We look among 10 crystals that contain indium for one whose density equals 6.31 g/cm³ to within 0.20 g/cm³. Each candidate in turn receives a PBE calculation in VASP. The table below gives the known mean atomic mass of each candidate.

```
candidate          mean atomic mass (u)
In3Sb2As (Cc)                    110.48
InNi2Re (Heusler)                104.60
In4AsP3 (P-4m2)                   78.39
GaIn3As2N2 (R3m)                  74.01
Al2GaInN4 (R3m)                   36.82
AlIn2Sb3 (P-3m1)                 103.65
SrIn2 (P6_3/mmc)                 105.75
AlInS3 (R32)                      47.60
LuInCu2 (Heusler)                104.22
Ga4In4As3P5 (P1)                  69.86
```

Among crystals that contain indium, a higher mean atomic mass mostly goes with a higher density, as earlier results show. The search uses this relation to choose its candidates.

The search starts with LuInCu2. Its density is 9.75 g/cm³. Too high a value calls for a lower mean atomic mass. With 69.86 u, Ga4In4As3P5 fits, and its calculation yields 4.71 g/cm³. Drawing a straight line through the two latest results, we expect the target at a mean atomic mass of roughly 80.77 u. In4AsP3, with 78.39 u, lies nearest among the rest. It yields 4.79 g/cm³. Since the result falls short of the target, the next candidate has a higher mean atomic mass. We take AlIn2Sb3 (103.65 u) and find 6.29 g/cm³. Here the result agrees with the target of 6.31 g/cm³, which identifies this crystal as the one sought.